### Search over biaxial strain in the (001) plane for a prescribed strain normal to the plane of Hg2TeS (P-4m2)

Target: strain normal to the plane of Hg2TeS (P-4m2) equal to -0.80 %, tolerance 0.10 %. Variable: biaxial strain in the (001) plane. Method: r2SCAN. Program: the unnamed code. Runs are available only at the following settings: -1, -0.5, +0.5 and +1 %.

Run 1, at +1 %: -1.48 %. The current result is too low. It is known that a crystal that is stretched in a plane usually gets thinner across it. Accordingly, -0.5 % is chosen next. Result: 0.73 %.

A straight line through the two most recent results crosses the target at approximately +0.54 %. Calculated at +0.5 %: -0.74 %. The search is terminated: the tolerance is satisfied after three runs.